### The biaxial strain in the (001) plane at which NbC (rock salt) reaches the wanted volume per atom

Our aim was to tune the biaxial strain in the (001) plane until the volume per atom of NbC (rock salt) came within 0.03 Å³ of 11.63 Å³. All runs were done in the unnamed plane-wave code with r2SCAN. Only the settings 0, +1, +2 and +3 % were possible for the runs.

The first run, at 0 %, gives 11.25 Å³.
Since stretching a crystal usually gives it more volume and our value was too low, it made sense to try +2 % next. That run gave 11.62 Å³.
This is close enough to 11.63 Å³, and we are done after two runs.